The question is at which pressure the Poisson's ratio of TiRu (CsCl type) reaches 0.2884, within 0.0004. This is answered by calculations with PBEsol in VASP 6.6.1. Runs can only be performed at the following settings: 0, 3, 6 and 9 GPa.

Starting at 0 GPa, the result is 0.2854. A result that is too low at the edge of the range leaves only one direction open. Accordingly, 3 GPa was chosen next, giving 0.2883. With this, the tolerance is satisfied and the search was stopped.